For GeSn3O8 (P2), which strain along [010] under uniaxial stress brings the density to 6.919 g/cm³, give or take 0.004 g/cm³? We find out by running rigid-ion Morse in LAMMPS 22 Jul 2025. Keep in mind that the runs are limited to -1, 0, +1 and +2 %.

A first run at +1 % comes out at 6.859 g/cm³.

The current value is too low. From physics, stretching a crystal usually lowers its density, so the search moves on to -1 %. The result is 6.917 g/cm³.

That meets the target, so we stop after two runs.